### Finding a crystal with a given formation energy among crystals that contain lithium

In this example we search among 14 crystals that contain lithium. The goal is a formation energy of -2.0659 eV/atom, within 0.0900 eV/atom. We run PBEsol calculations in Quantum ESPRESSO, one candidate after another. The next table shows one known value per candidate. It is the volume per atom, taken from earlier calculations.

```
candidate,structure,volume per atom (Å³)
LiMgN,half-Heusler,10.196
Li6AsP,P4/mmm,14.358
LiLa3,Cu3Au type,31.367
BaLi4P2,I4_1/amd,24.483
LiAgCO3,Cc,11.060
LiAlGe,half-Heusler,17.565
Li2Pd,P6/mmm,13.514
LiCuBrCl,Pm,20.930
Li7TiO6,R3,8.847
Li2ZrF6,P-31m,11.035
BaSrLiReO6,F-43m,12.585
LiCuAu2Se2,P-6m2,16.362
LiZn2Ag,Heusler,14.366
Li2Pt,P6/mmm,13.081
```

We can use earlier results for crystals that contain lithium. In these, a larger volume per atom usually comes with a higher formation energy. So the volume per atom helps us choose.

1. Our first choice is LiCuBrCl. For it we obtain -1.0601 eV/atom.
2. The value lies above the target. The next candidate should have a smaller volume per atom. LiZn2Ag has 14.366 Å³, and it gives -0.1762 eV/atom.
3. Here the rule of thumb fails. LiZn2Ag moved us away from the target. The volume per atom does not explain everything. We continue. Since the value is too high, LiMgN follows, its volume per atom being smaller at 10.196 Å³. It yields -0.7210 eV/atom.
4. The result is above what we want. We turn to Li7TiO6, which has a smaller volume per atom of 8.847 Å³. Its calculation gives -2.0903 eV/atom.

That is a match. The crystal meets the target of -2.0659 eV/atom, and the search ends after four runs.